Which biaxial strain in the (0001) plane brings InN (wurtzite) to the wanted mean nearest-neighbour distance?

This report tracks a search: we vary the biaxial strain in the (0001) plane for InN (wurtzite) until its mean nearest-neighbour distance reaches 2.184 Å within 0.001 Å, calculating with PET-OMat-S in UPET 0.3.1. We restrict the search to -2.4, -1.6, -0.8 and 0 %, since the setup allows runs at these settings only.

At -2.4 %, the first calculation yields 2.159 Å.

The result so far is too low. Since stretching a crystal usually moves its atoms apart, the search moves to -1.6 %, which gives 2.167 Å.

Drawing a straight line through the last two results, we expect the target at about +0.10 %. The closest setting we can use is 0 %, which gives 2.184 Å.

This lies within the tolerance, and the search closes after three runs.